### Finding the biaxial strain in the (001) plane at which NbP (I4_1md) reaches a target strain normal to the plane

The aim is the biaxial strain in the (001) plane at which NbP (I4_1md) has a strain normal to the plane of 2.0 %, to within 0.2 %. Calculations use MACE-MPA-0 in MACE. Runs are restricted to -2, -1, +1 and +2 %, and the search is confined to these settings.

At +2 %, the first calculation gives -1.6 %. It is known that a crystal that is stretched in a plane usually gets thinner across it. Because the current value is too low, the next run used -1 % and obtained 0.9 %. A linear estimate puts the target at roughly -2.3 %, so the next run is at -2 %, the closest setting. It gives 1.9 %. Since the result is within the tolerance, the search ends.